Setting the volume per atom of SiC (P6_3mc) by varying the strain along [11-20] under uniaxial stress

Which strain along [11-20] under uniaxial stress gives SiC (P6_3mc) a volume per atom of 10.489 Å³, within 0.010 Å³? We address this with Tersoff calculations in LAMMPS. Calculations are available only at -2, -1, 0, +1 and +2 %.

At 0 %, the first calculation yields 10.355 Å³. The current result is too low. It is known that stretching a crystal usually gives it more volume. This points to +2 %, which yields 10.496 Å³. This agrees with the target within the tolerance, and the search ends. An interpolation between the runs places exactly 10.489 Å³ near +1.90 %.